At what biaxial strain in the (0001) plane does the density of AlBiSb2Te6 (R3m) reach 6.41 g/cm³, within 0.01 g/cm³? Calculations with r2SCAN+D3(BJ) in VASP 6.6.1 are used to answer this. The settings open to calculation are restricted to 0, +0.8, +1.6 and +2.4 %.

The search begins at 0 %, which gives 6.50 g/cm³. The value so far is too high. Since stretching a crystal usually lowers its density, the next setting is +1.6 %, which gives 6.41 g/cm³. The result meets the target within the tolerance, and the search stops here, after two runs.